The target is a transverse strain of 0.4 % for Ti2Al3PtRu4 (R3m), with an accepted deviation of 0.1 %. The required strain along [0001] under uniaxial stress is found from a series of LDA calculations in SIESTA 5.4.2. Runs are possible at the following settings only: -3, -1.5, +1.5 and +3 %.

A first calculation at +3 % yields -0.8 %.
Because a crystal that is stretched in one direction usually shrinks across it and the current value is too low, +1.5 % is chosen for the next run. It yields -0.4 %.
A straight line through the last two runs reaches the target at about -1.5 %. The nearest available setting, -1.5 %, is used next and gives 0.4 %.
With this result inside the tolerance, the search is complete after three runs.